**Setting share of Si replaced by Ge so that Mg2Si (antifluorite) has the wanted volume per atom**

Target: a volume per atom of 21.11 Å³ for Mg2Si (antifluorite), with a tolerance of 0.01 Å³. The setting to vary is the share of Si replaced by Ge, and the calculations use LDA in SIESTA 5.4.2. The settings available for the runs are 0, 25, 50, 75 and 100 %, and no others.

We start at 0 % and get 20.84 Å³.
The value from the first run, made at the extreme setting, is too low. With only one direction left, we take 50 % next. The result is 20.97 Å³.
The value moved toward the target without reaching it, so we continue to 75 % and get 21.04 Å³.
The linear estimate from the last two runs puts the target near 100 %. We run at 100 %, the closest setting available, and get 21.11 Å³.
That result is close enough to the target of 21.11 Å³, and we stop after four runs.

The runs described above are summarized below in the order they were performed.

| share replaced (%) | volume per atom (Å³) |
|---|---|
| 0 | 20.84 |
| 50 | 20.97 |
| 75 | 21.04 |
| 100 | 21.11 |